The biaxial strain in the (0001) plane at which MnTe (NiAs type) reaches a target maximum atomic spin moment

For MnTe (NiAs type), we search for the biaxial strain in the (0001) plane that brings the maximum atomic spin moment to 3.94 μB. A result within 0.01 μB counts as a match. The method is TPSS, and the program is VASP. Before these calculations, the structures had been relaxed with a different method, PBEsol. Only the following settings are possible for the runs: 0, +1.2, +2.4 and +3.6 %.

We start at 0 %. The result is 3.86 μB. The search started at one end of the range, and the result was too low. That leaves only the settings on one side. I chose +2.4 % for the next run. The result was 3.92 μB.

A straight line through the last two runs reaches the target at about +3.2 %. The nearest setting we can use is +3.6 %. It gives 3.94 μB. This is within the tolerance of the target, so the search ends.